Search for the pressure at which AlAs (zinc blende) reaches a given lattice parameter a

Task: find the pressure at which the lattice parameter a of AlAs (zinc blende) reaches 5.64 Å, within 0.01 Å. Each run calculates the lattice parameter a with r2SCAN in GPAW 26.7.0. Only the settings 0, 1, 2 and 4 GPa are available for runs.

The search starts at 4 GPa with a result of 5.59 Å. With the value too low, the search moves toward 1 GPa because pressure usually shortens the lattice parameters. That run gives 5.66 Å.

The last two runs give a linear estimate of about 1.9 GPa, so the next run is at 2 GPa, the nearest available setting. It gives 5.64 Å. The result lies within the tolerance of the target, and the search stops after three runs.